# Tuning the density of Cs2Pb2Br3Cl3 (P-4m2) through the biaxial strain in the (001) plane

This search aims to find the biaxial strain in the (001) plane at which Cs2Pb2Br3Cl3 (P-4m2) attains a density of 4.536 g/cm³, to within 0.020 g/cm³, using PBEsol calculations in VASP. Only the settings -1, 0, +1 and +2 % were available for the calculations, and any answer must be drawn from them.

Starting at 0 %, the calculation returns 4.488 g/cm³. The value so far was too low. Because stretching a crystal usually lowers its density, the next run used −1 %, which gave 4.564 g/cm³. No setting reached the target. The neighbouring settings −1 % and 0 % bracket 4.536 g/cm³, but neither result falls within the tolerance. The closer of the two is −1 %, at 4.564 g/cm³, and a straight line between the two results reaches the target at about −0.6 %.